Which of these 11 crystals of space group P3m1 has an elastic constant C11 of 310 GPa, within 9 GPa? To answer that, the candidates were calculated one at a time with SevenNet-l3i5 in SevenNet.

The table below lists the mean nearest-neighbour distance for each candidate, as known from earlier calculations.

| candidate | mean nearest-neighbour distance (Å) |
|---|---|
| Si2Ge3Sn | 2.465 |
| Mg2Hg2SeS3 | 2.545 |
| Ti2NbP2C | 2.341 |
| Si2SnPbC2 | 2.138 |
| TaSiC2 | 1.961 |
| Al2Ga4As3P3 | 2.416 |
| InCuAu2 | 2.767 |
| ScCuTe2 | 2.666 |
| In2CO | 2.194 |
| Al3NiCu | 2.442 |
| FeNiPt | 2.488 |

For crystals of space group P3m1, earlier results suggest a trend: the mean nearest-neighbour distance and the elastic constant C11 tend to move in opposite directions, so those with a larger mean nearest-neighbour distance mostly have a lower elastic constant C11. This guides which one to pick. For the first run I took ScCuTe2, and the result is 85 GPa. Too low, so the next choice is a crystal whose mean nearest-neighbour distance is smaller. That is TaSiC2, at 1.961 Å, and it comes out at 308 GPa. This crystal is the answer, since its result is within the tolerance of the target.